Finding a crystal with a given electron affinity among sheets that contain selenium

The task: find one of 9 sheets that contain selenium whose electron affinity is 5.0 eV, within 0.1 eV. We calculate candidates one by one with PBE in CP2K. PBE+D3(BJ) provides the relaxed structures. The calculations here start from them. Earlier calculations give the band gap of each candidate. The table lists them.

```
candidate           form  band gap (eV)
HfSe2           4 layers           0.42
WMoSe4          5 layers           0.90
HfPt2Se6        2 layers           0.60
ZrSe3       single layer           0.29
ZrHf3Se4S4  single layer           0.65
W2Se3S          2 layers           1.33
WMoTeSe3        2 layers           0.90
ZrHf3Se7S       2 layers           0.44
HfSn2Se6        2 layers           0.32
```

Earlier results for sheets that contain selenium show that those with a larger band gap mostly have a smaller electron affinity. We use this to guide the choice. WMoSe4 goes first. It gives 4.0 eV. The value falls short. We choose HfSe2, whose band gap of 0.42 eV is smaller. The calculation yields 5.0 eV. That matches the target of 5.0 eV, and we stop here after two runs.